Search among films with (11-20) faces for a given ionisation energy

Search among 10 films with (11-20) faces for an ionisation energy of 6.84 eV, tolerance 0.08 eV. Each candidate run separately with LDA in VASP 6.6.1. Geometry came from an earlier relaxation with PBE, not with the method used here. Known from earlier runs: the band gap of each candidate. See the table.

| candidate | crystal structure | film | band gap (eV) |
|---|---|---|---|
| ScAlInN3(11-20) | P3m1 | 9.4 Å | 0.4 |
| MgSiO3(11-20) | R3c | 4.9 Å | 3.1 |
| ZnSiN2(11-20) | P3m1 | 4.6 Å | 1.1 |
| ScAlO3(11-20) | R3c | 5.1 Å | 3.8 |
| Ge3Sn(11-20) | R3m | 8.5 Å, H-capped | 0.6 |
| BeSnAs2(11-20) | R3m | 8.0 Å | 0.3 |
| Al2AsP(11-20) | R3m | 9.9 Å | 0.8 |
| NaYO2(11-20) | R-3m | 3.4 Å | 2.7 |
| CaMg2Bi2(11-20) | P-3m1 | 7.2 Å | 0.4 |
| AlGaSbAs(11-20) | P3m1 | 8.5 Å | 1.0 |

We pick using a trend seen before in films with (11-20) faces. Those with a larger band gap mostly have a higher ionisation energy. The trend is not assumed beyond films with (11-20) faces. Began with ZnSiN2(11-20), which gives 5.93 eV. Too low a result points to a larger band gap, and NaYO2(11-20), at 2.7 eV, is calculated next, yielding 4.68 eV. NaYO2(11-20) does not follow the rule. Other factors besides band gap matter. Going on. Under target, so larger band gap next. Candidate ScAlO3(11-20), band gap 3.8 eV. Result: 6.79 eV. This crystal is the one we wanted. Search done after three runs.